At what thickness of a film with (11-20) faces is the surface energy of MgGeN2 (P3m1) equal to 1.21 J/m², within 0.01 J/m²? We settle this with MACE-MPA-0 calculations in MACE. In this set of calculations, runs are possible at 6.4, 9.6, 12.8 and 16 Å and nowhere in between.

Our first calculation is at 9.6 Å, and it gives 1.24 J/m².

That is too high, and one run cannot tell us which way to go, so we try 12.8 Å next. It gives 1.21 J/m². That is within the tolerance, so the search ends here after two runs.